We searched 14 crystals of space group Imm2 for one with a longitudinal speed of sound of 11.02 km/s, within 0.20 km/s. Each candidate was calculated in turn with PBE in VASP. The table gives the mean atomic mass, known beforehand for all candidates.

```
candidate   mean atomic mass (u)
Zn5TeSe3S                     72
Al5As4P                       47
Mg3Se2S                       44
Ga5Sb2As2P                    77
ZnHg2Te3                     142
TaNbN2                        75
YScInN3                       48
SiC                           20
TiMoP2                        51
Zn4HgTeSe4                    91
ScAlGaN3                      31
Al2BAs2P                      41
Al3AsP2                       36
Ga2InAs2P                     73
```

For crystals of space group Imm2, earlier results show that the longitudinal speed of sound is mostly lower where the mean atomic mass is higher. The search made use of this.

We began with Ga5Sb2As2P, which gives 4.53 km/s. The value is too low. The next candidate, SiC, has a lower mean atomic mass of 20 u and gives 11.11 km/s. This is the crystal that was sought.